## Searching crystals that contain sulfur for a given band gap

Which of 12 crystals that contain sulfur has a band gap of 0.454 eV? A deviation of up to 0.070 eV is accepted. The band gap is computed with WC in SIESTA, for one crystal after another. Earlier calculations provide the starting data. The table lists the formation energy for each candidate.

| candidate | structure | formation energy (eV/atom) |
|---|---|---|
| Na2Mg2CS | P4mm | -0.26 |
| MgSc2S4 | spinel | -1.93 |
| Na6CS | Pmmm | 0.09 |
| CdS | zinc blende | -0.66 |
| Ta3VS10 | Amm2 | -0.63 |
| ZnSO4 | F-43m | -1.23 |
| GeSb2S4 | I-4m2 | -0.30 |
| Pb3TeSeS | P3m1 | -0.54 |
| Zr2HfTiSO7 | C2 | -3.09 |
| Cd4TeSeS2 | Pm | -0.53 |
| Zr2HfVS8 | C222 | -1.33 |
| InTlAg2S4 | I-4 | -0.34 |

Among crystals that contain sulfur, a higher formation energy mostly goes with a smaller band gap. The search uses this to choose the next candidate.

1. The first calculation is for CdS. The band gap is 1.165 eV.
2. The value exceeds the target. A crystal with a higher formation energy is chosen next: GeSb2S4, at -0.30 eV/atom. It gives 0.000 eV.
3. The linear estimate through the last two points is a formation energy of about -0.44 eV/atom. No remaining candidate matches it exactly. Cd4TeSeS2 is nearest, at -0.53 eV/atom, and gives 0.418 eV.

Its result matches the target of 0.454 eV within the tolerance. This crystal is the one sought.